The question to be answered is which of 8 crystals of space group C2/c has a formation energy of -3.63 eV/atom, within 0.10 eV/atom. The formation energy is calculated for one candidate at a time with r2SCAN in VASP.

The table below lists the mean nearest-neighbour distance of the candidates, taken from earlier calculations.

```json
[
  {"candidate": "K2Sb4S7", "mean nearest-neighbour distance (Å)": 2.5650},
  {"candidate": "K2As4S7", "mean nearest-neighbour distance (Å)": 2.3859},
  {"candidate": "YIn2N3", "mean nearest-neighbour distance (Å)": 2.3204},
  {"candidate": "BaSrZrHfO6", "mean nearest-neighbour distance (Å)": 2.2083},
  {"candidate": "Li2ZrO3", "mean nearest-neighbour distance (Å)": 2.0757},
  {"candidate": "Na3BSeS2", "mean nearest-neighbour distance (Å)": 2.2711},
  {"candidate": "K2Bi4S7", "mean nearest-neighbour distance (Å)": 2.6543},
  {"candidate": "LuScTi2O7", "mean nearest-neighbour distance (Å)": 1.8876}
]
```

For crystals of space group C2/c, earlier results indicate that the formation energy is mostly higher where the mean nearest-neighbour distance is larger. This trend is used in choosing the next candidate.

The first candidate chosen is Li2ZrO3. Its formation energy is calculated as -3.02 eV/atom. The value lies above the target. A candidate with a smaller mean nearest-neighbour distance is therefore needed, and LuScTi2O7, with 1.8876 Å, is calculated, giving -3.61 eV/atom. The search is concluded here, as this crystal gives the required value.